Among 8 crystals of space group I-4m2, one is sought whose minimum direct gap lies within 0.10 eV of 3.62 eV. The minimum direct gap is obtained candidate by candidate from HSE06 calculations in VASP. Before these calculations, the structures were relaxed with r2SCAN. The following table gives the known mean atomic mass of every candidate.

| candidate | mean atomic mass (u) |
|---|---|
| Zn2BeSeS2 | 47 |
| MgCd4Se5 | 87 |
| TaAlSiGeO8 | 36 |
| Zn5Te4Se | 92 |
| Ga3In2N5 | 51 |
| Ga3In2P5 | 59 |
| Ga3In2As5 | 81 |
| AlIn2SbAs2 | 88 |

The choice is guided by earlier results for crystals of space group I-4m2, in which a higher mean atomic mass is mostly accompanied by a smaller minimum direct gap. The first candidate is Zn5Te4Se, with a minimum direct gap of 2.04 eV. With the result below the target, Ga3In2As5 follows, having a mean atomic mass of 81 u, which is lower. Its result is 0.78 eV. Ga3In2As5 does not follow the expected tendency: its result moves away from the target, so factors other than the mean atomic mass play a part. With the result below the target, Zn2BeSeS2 follows, having a mean atomic mass of 47 u, which is lower. Its result is 3.56 eV. With the target of 3.62 eV met within the tolerance, the search ends here, after three runs, with this crystal.